Problem: at which share of Mg replaced by Zn does the maximum zone-centre vibration frequency of MgO (rock salt) reach 540 cm⁻¹, within 4 cm⁻¹? Calculations with PBEsol in VASP answer this. Results can be obtained for 0, 25, 50, 75 and 100 %, and for no other settings.

Starting at 100 %, the result is 455 cm⁻¹. Result of the first run: too low, at an extreme setting. That leaves the settings on one side only. Next: 50 %, which gives 499 cm⁻¹. Drawing a straight line through the last two results puts the target at about 3 %, so 0 % is run next and gives 541 cm⁻¹. Since this lies within the tolerance of the target value, no further runs are needed.